Which of 9 sheets that contain tellurium has an ionisation energy of 9.334 eV within 0.020 eV? The ionisation energy is calculated with PBE0@PBE in GPAW 26.7.0, one candidate at a time. Before the calculations, each structure was relaxed with rev-vdW-DF2. Earlier calculations give the following values of band gap for the candidates.

```json
[
  {"candidate": "Sn2BiSb3Te8", "form": "2 layers", "band gap (eV)": 1.053},
  {"candidate": "MoTeSe", "form": "2 layers", "band gap (eV)": 1.805},
  {"candidate": "GeSnBi4Te8", "form": "2 layers", "band gap (eV)": 1.414},
  {"candidate": "WTe2", "form": "3 layers", "band gap (eV)": 1.952},
  {"candidate": "MoTe2", "form": "3 layers", "band gap (eV)": 1.877},
  {"candidate": "WMoTe2Se2", "form": "single layer", "band gap (eV)": 2.397},
  {"candidate": "Pb2TeSe", "form": "single layer", "band gap (eV)": 1.831},
  {"candidate": "GeSnTe2", "form": "single layer", "band gap (eV)": 1.688},
  {"candidate": "CdMoTeO6", "form": "single layer", "band gap (eV)": 5.327}
]
```

Earlier results for sheets that contain tellurium show that those with a larger band gap mostly have a higher ionisation energy, which guides the choice. First, WTe2 is calculated, giving 5.135 eV. Too low. The next candidate has a larger band gap: CdMoTeO6, at 5.327 eV, gives 9.327 eV. It is thus the crystal sought, identified after two runs.